This section looks for the biaxial strain in the (001) plane at which the minimum direct gap of AlGa2As2P (I-4m2) comes to 0.67 eV (to within 0.02 eV). The calculations use PBE in VASP. The choice of settings is limited to 0, +1, +2 and +3 %, and no further values can be calculated.

The search starts at 0 %. The result there is 1.08 eV. With the first setting already at the limit of the range and its result too high, every remaining candidate lies on one side. Next in line is +1 %, with a result of 0.95 eV. From the last two runs, a linear estimate places the target near +3.2 %. The run at +3 %, the nearest available, yields 0.66 eV. Since this is close enough to 0.67 eV, the search ends at this point.